## Finding the biaxial strain in the (0001) plane that gives TaNbS4 (P-3m1) its wanted density

For TaNbS4 (P-3m1), we search for the biaxial strain in the (0001) plane that brings the density to 5.651 g/cm³, within 0.020 g/cm³. Each run uses r2SCAN+D3(BJ) in VASP. Only the settings -2, -1, 0, +1 and +2 % are available for a run, and the search stays within them.

At 0 %, the first calculation yields 5.805 g/cm³. So far the value is too high. We know that stretching a crystal usually lowers its density. This points to +1 % as the next setting, and it yields 5.708 g/cm³.

The last two runs, joined by a straight line, point to about +1.6 %. At +2 %, the nearest available setting, we find 5.615 g/cm³. The target of 5.651 g/cm³ lies between the results for +1 % and +2 %, two neighbouring settings, but neither result falls within the tolerance. The closest is +2 %, with 5.615 g/cm³. A straight line between the two results reaches the target at about +1.6 %.